### Search over biaxial strain in the (001) plane for a target minimum direct gap in In2SiGeO7 (Cm)

This section determines the biaxial strain in the (001) plane that gives In2SiGeO7 (Cm) a minimum direct gap of 2.77 eV, within 0.02 eV, from PBEsol calculations in GPAW. The available settings are limited to -2, -1, 0, +1 and +2 %.

The search begins at 0 %, which gives 2.56 eV. This is too low, and a single run does not show which way to go, so we add a run at +2 %. It gives 2.34 eV. The last two runs define a straight line that meets the target at about -1.9 %. We therefore calculate at -2 %, the nearest option, which gives 2.78 eV. This lies within the tolerance of the target, and the search ends here.